**Finding a crystal with a given mean nearest-neighbour distance among crystals of space group R-3c**

We searched 10 crystals of space group R-3c for one with a mean nearest-neighbour distance of 2.100 Å, within 0.030 Å, computing the mean nearest-neighbour distance of each candidate in turn with PET-MAD-S 1.6 in UPET.

For each candidate the mean atomic mass was known beforehand, as the table shows.

| candidate | mean atomic mass (u) |
|---|---|
| SrCO3 | 29.5 |
| MgCO3 | 16.9 |
| ZnCO3 | 25.1 |
| BaCO3 | 39.5 |
| Sr3Te2O9 | 47.3 |
| GaF3 | 31.7 |
| Fe2S3 | 41.6 |
| Sc2O3 | 27.6 |
| CaCO3 | 20.0 |
| AlF3 | 21.0 |

The choice is guided by earlier results for crystals of space group R-3c, in which a higher mean atomic mass mostly came with a larger mean nearest-neighbour distance.

1. The first candidate is BaCO3, whose mean nearest-neighbour distance comes out as 1.570 Å.
2. The result is under the target, so the next choice was Sr3Te2O9, with its higher mean atomic mass of 47.3 u. It gives 2.089 Å.

This is within the tolerance, so the crystal sought has been found after two runs.